Which of 11 crystals that contain aluminium had a Young's modulus of 93.4 GPa, within 9.0 GPa? We calculated one candidate after another with PBEsol in VASP.

Each candidate's formation energy, taken from earlier calculations, is given in the table.

| candidate | structure | formation energy (eV/atom) |
|---|---|---|
| Na2AlIn | F-43m | −0.0009 |
| Al4As3P | Amm2 | −0.4647 |
| AlGa3P4 | P-43m | −0.4451 |
| Al2GaSb2N | Cm | −0.2190 |
| Al2Cu | I4/mcm | −0.1762 |
| Al3SbAsP | P3m1 | −0.3154 |
| ScAlO3 | R3c | −3.3585 |
| SrMg2AlIn | I4mm | −0.2184 |
| RbHf2AlO6 | P4/mmm | −2.9889 |
| SrTiAl2O6 | P4/mmm | −2.7459 |
| TaAlCuPt | F-43m | −0.4092 |

For crystals that contain aluminium, a higher formation energy had mostly come with a lower Young's modulus in earlier results, so the search followed that trend. We started with ScAlO3, which gave 262.3 GPa. The result was above the target, so Al4As3P came next, at a higher formation energy of −0.4647 eV/atom. It gave 104.2 GPa. From a straight line through the two latest results, the target lay near a formation energy of −0.2670 eV/atom. We took Al2GaSb2N, at −0.2190 eV/atom, and obtained 92.7 GPa. With this result the crystal was identified, and the search was complete.